Which of these 11 crystals of space group R-3m that contain oxygen has a density of 5.34 g/cm³, within 0.10 g/cm³? We calculate the density with PBEsol in the unnamed plane-wave code, one candidate at a time.

Here are the candidates together with their known mean atomic mass.

| candidate | mean atomic mass (u) |
|---|---|
| CsTe2O6 | 53.8 |
| MgFeO2 | 28.0 |
| MgHgO2 | 64.2 |
| Ba3P2O8 | 46.3 |
| LuCuO2 | 67.6 |
| Mg6CdO7 | 26.4 |
| BaPt4O8 | 80.4 |
| CuBiO2 | 76.1 |
| LiCuO2 | 25.6 |
| Zn2GaIn3O8 | 48.1 |
| Mg3ZnSi2O8 | 23.0 |

Among crystals of space group R-3m that contain oxygen, a higher mean atomic mass has mostly gone with a higher density in earlier results. This tells us where to look first.

Our first calculation is for Mg6CdO7, with a result of 4.45 g/cm³.

To bring the result up, we pick a crystal with a higher mean atomic mass, namely Ba3P2O8 at 46.3 u. The calculation gives 5.34 g/cm³.

This crystal meets the target of 5.34 g/cm³ within the tolerance, so it is the one we were looking for. The search took two runs.